**Biaxial strain in the (0001) plane needed for a target density in Al2GaAs2P (P3m1)**

At which biaxial strain in the (0001) plane does the density of Al2GaAs2P (P3m1) reach 3.72 g/cm³, within 0.01 g/cm³? Calculations with PBEsol in VASP 6.6.1 answer this. Values are available at -1, 0, +1 and +2 %. Other settings have no entries.

The first run, at +1 %, gives 3.78 g/cm³. The value so far is too high. Since stretching a crystal usually lowers its density, the next run uses +2 %. It gives 3.72 g/cm³. The result is within the tolerance, so no further run is needed.